We search 15 crystals that contain nickel for one with a Debye temperature of 400 K within 7 K, calculating Debye temperature with LDA in VASP 6.6.1 for one candidate at a time.

The candidates and their known mean atomic mass:

| candidate | structure | mean atomic mass (u) |
|---|---|---|
| MnNi2 | CdI2 type | 57.4 |
| FeNiPt2 | P4/mmm | 126.2 |
| TiAlNi2 | Heusler | 48.1 |
| FeNi3 | Cu3Au type | 58.0 |
| YNi2 | cubic Laves | 68.8 |
| Ti2NiPtGe2 | P-4m2 | 82.5 |
| Al3Ni4Ge | Im-3m | 48.5 |
| NiIrSi4 | P4/mmm | 60.5 |
| Al5Ni2Cu2Pt | P3m1 | 57.4 |
| NiIr3 | P4/mmm | 158.8 |
| MgNiSb | half-Heusler | 68.3 |
| NiRuSi2 | P2_1 | 54.0 |
| FeCoNiPt | P4mm | 92.1 |
| TiNiWMo | F-43m | 96.6 |
| Ni3Pd | Cu3Au type | 70.6 |

Previous results for crystals that contain nickel establish a tendency for the Debye temperature to be lower where the mean atomic mass is higher. The search makes use of this.

The search starts with TiNiWMo: 356 K. The value falls short of the target. Ti2NiPtGe2, whose mean atomic mass is lower at 82.5 u, is calculated next. It gives 396 K. This crystal meets the criterion. The search ends after two runs.